The density of TaWN2 (P-6m2) should come to 15.2 g/cm³ (tolerance 0.2 g/cm³). The share of W replaced by Cr is varied, and each setting is calculated with PET-OMat-S in UPET. We can set up runs at 0, 25, 50, 75 and 100 % and at no other setting.

Run 1, at 75 %, yields 12.2 g/cm³. Too low so far, and one run does not show which way to go. A second run at 100 % gives 11.2 g/cm³. That step made things worse, so the search turns round to 50 %. Result: 13.3 g/cm³. Drawing a straight line through the two latest results points to roughly 5 %. At 0 %, the nearest setting, the value is 15.3 g/cm³. Close enough to 15.2 g/cm³. Stopped after four runs.